Target: an electron affinity of 1.82 eV for CaF2 (fluorite), with a tolerance of 0.02 eV. We vary the thickness of a film with (311) faces and calculate each case with PBEsol in the unnamed plane-wave code. Only 6.5, 11.4, 16.3 and 21.2 Å are possible settings for a run here.

At 16.3 Å the result is 1.43 eV. Too low, and with a single point the direction is unclear. A second run at 11.4 Å gives 1.45 eV. We moved toward the target but not far enough. The next run, at 6.5 Å, gives 1.81 eV. This is close enough to 1.82 eV, within the tolerance. The search ends after three runs.